Among 12 films with (110) faces, we want the one whose electron affinity lies within 0.100 eV of 3.960 eV. We calculate the electron affinity for one candidate at a time with PBE, using Quantum ESPRESSO.

The band gaps of the candidates, known from earlier calculations, are as follows:

```
candidate	crystal structure	film	band gap (eV)
BaO(110)	rock salt	7.9 Å	1.6
InSb(110)	zinc blende	18.8 Å	0.3
Rb2BrCl(110)	P4/mmm	8.7 Å	3.8
BaCl2(110)	fluorite	15.5 Å	4.8
BeSiN2(110)	I-42d	5.8 Å	3.0
LiI(110)	rock salt	6.4 Å	3.2
Sc2Si2O7(110)	C2/m	5.1 Å	3.6
MgSnPb4S6(110)	P2/m	10.8 Å	0.7
Cs2PtI2Br4(110)	–	8 Å, I at the surface	1.0
ZrO2(110)	I4_1/amd	4.3 Å	2.7
MgTe(110)	zinc blende	6.9 Å	2.3
Na2HgO2(110)	I4/mmm	9.8 Å	1.9
```

In earlier results for films with (110) faces, candidates with a larger band gap mostly showed a smaller electron affinity. That trend guides the selection here.

We start with InSb(110). It gives 4.261 eV.

Since the value is too high, the next choice is MgSnPb4S6(110), whose band gap of 0.7 eV is larger. It yields 3.943 eV.

That result is within the tolerance, so this crystal is the one sought.